Among 15 crystals of space group P4mm, we look for one with a formation energy of -1.898 eV/atom, within 0.070 eV/atom. We calculate candidates one by one with rev-vdW-DF2 in VASP 6.6.1.

Previous calculations supply the volume per atom for all candidates, which the table shows.

| candidate | volume per atom (Å³) |
|---|---|
| ZrSn2Pb3O9 | 14.214 |
| Ge4TeSe3 | 24.074 |
| GePbO2 | 16.508 |
| Ti2GePbO6 | 13.021 |
| SnPbBr2O2 | 20.660 |
| Fe2TeSe | 19.353 |
| ScInPI | 29.977 |
| AgSn2SbBr8 | 40.670 |
| Au2Rh2TeC | 17.706 |
| GeSnCl2O2 | 16.776 |
| ZnSn3O4 | 17.680 |
| MgTiS3 | 24.464 |
| CdSn3Se4 | 26.947 |
| MgCuSe2 | 23.145 |
| Sn4TeSe3 | 28.805 |

Earlier results for crystals of space group P4mm show that those with a larger volume per atom mostly have a higher formation energy. We use this to guide the choice.

For GePbO2, our first candidate, the formation energy is -1.226 eV/atom. We need a lower value, so we choose Ti2GePbO6, with a smaller volume per atom of 13.021 Å³. Its result is -2.448 eV/atom. Joining the last two results with a straight line, we expect the target near a volume per atom of 14.590 Å³. The nearest candidate left is ZrSn2Pb3O9, with 14.214 Å³. It yields -1.943 eV/atom. The result lies within the tolerance of the target, which makes this the crystal we seek.